**Which biaxial strain in the (100) plane gives HfTi3O8 (Cm) the wanted in-plane stress**

Using the unnamed code with PBEsol, runs for HfTi3O8 (Cm) at different values of biaxial strain in the (100) plane are made until the in-plane stress comes within 0.40 GPa of 2.12 GPa. Of all possible settings, only -2, -1, +1 and +2 % can be used in a run.

The search starts at +2 %, which gives 4.15 GPa. With the value too high and the fact that more stretching needs more tensile stress, -1 % is the next setting to run. It yields -1.92 GPa. The target should fall at about +1.0 %, going by a straight line through the last two runs. +1 % is the nearest available choice and gives 2.04 GPa. This meets the tolerance. Search finished.